The aim is to find which of 12 crystals that contain silicon has a minimum direct gap of 7.5 eV, within 0.2 eV. The minimum direct gap is calculated with HSE06@PBE in GPAW 26.7.0, one candidate at a time. The underlying structures come from a prior relaxation with PBEsol. The mean atomic mass of each candidate is already known:

| candidate | structure | mean atomic mass (u) |
|---|---|---|
| ZnAl2SiN4 | Pm | 25.43 |
| Si3Ge3Sn2 | Cm | 67.45 |
| SiTeO4 | Cmmm | 36.61 |
| SiGe2SnO8 | Cmmm | 35.00 |
| Ag2SiSnCO7 | P2_1/m | 40.54 |
| Si8GeSnC10 | Pm | 26.81 |
| SiO2 | P1 | 20.03 |
| Si4Ge | C2/m | 36.99 |
| SiGeS2O2 | C2 | 32.81 |
| ZrSiO4 | C2/m | 30.55 |
| Si2GeSnO8 | Immm | 31.29 |
| Si3PbO8 | C2 | 34.95 |

For crystals that contain silicon, earlier results show that a higher mean atomic mass mostly goes with a smaller minimum direct gap, and the choice of candidates follows this.

1. First, ZrSiO4 is calculated: 6.4 eV.
2. To raise the result, ZnAl2SiN4 is chosen for its lower mean atomic mass of 25.43 u. It gives 4.0 eV.
3. Against the rule of thumb, ZnAl2SiN4 moved the result away from the target. The mean atomic mass is not all that counts, and the search goes on. To raise the result, SiO2 is chosen for its lower mean atomic mass of 20.03 u. It gives 7.5 eV.

This crystal satisfies the target within tolerance and is the one sought.